## Adjustment of biaxial strain in the (001) plane toward a set volume per atom for Ta5NbN3 (Cm)

The target was a volume per atom of 13.82 Å³ for Ta5NbN3 (Cm), within 0.03 Å³, reached by varying the biaxial strain in the (001) plane. The calculations used PBE in the unnamed code. Runs were possible only at -2, -1, 0, +1 and +2 %.

At 0 %, the first run gave 13.48 Å³. It is known that stretching a crystal usually gives it more volume. Because the current value was too low, +1 % was chosen next. It gave 13.64 Å³.

The last two results, joined by a straight line, pointed to about +2.1 %. The nearest setting was +2 %, which gave 13.81 Å³. The result fell inside the tolerance, so no further runs were made. The search took three runs.

The runs were carried out in the following order.

```
strain (%)  volume per atom (Å³)
0                          13.48
1                          13.64
2                          13.81
```